Calculations with PET-OMat-S+D3(BJ) in UPET are used to locate the biaxial strain in the (0001) plane at which the isotopically pure lattice thermal conductivity at 300 K of InSe (R3m) reaches 7.31 W/(m K) to within 0.05 W/(m K). Runs are limited to -3, -2, -1 and 0 %, and no intermediate settings are available.

The initial calculation at 0 % yields 6.87 W/(m K).

A value that is too low at the outermost setting leaves only one direction for the search. The next run therefore used −1 %, and the value obtained was 7.07 W/(m K).

The last two results define a straight line that meets the target at about −2.2 %. At −2 %, the nearest setting available, the value is 7.32 W/(m K).

This agrees with the target of 7.31 W/(m K) within the tolerance, and the search ends after three runs.